Objective: a surface energy of 1.847 J/m² ± 0.009 J/m² for MgSiN2 (Pna2_1), reached by adjusting the thickness of a film with (100) faces. Method: PET-OMat-S, run in UPET. The available settings are limited to 5.3, 7.9, 10.6 and 13.2 Å, and no runs are possible in between.

The first run, at 10.6 Å, gives 1.864 J/m².

Above target. A run at 5.3 Å is added to determine the direction and returns 1.692 J/m².

The target is between the runs at 5.3 Å and 10.6 Å, so 7.9 Å follows and returns 1.841 J/m².

This agrees with the target within tolerance, which ends the search.

The following table records each of the runs above in the sequence in which they were made.

```
thickness (Å)  surface energy (J/m²)
10.6                           1.864
5.3                            1.692
7.9                            1.841
```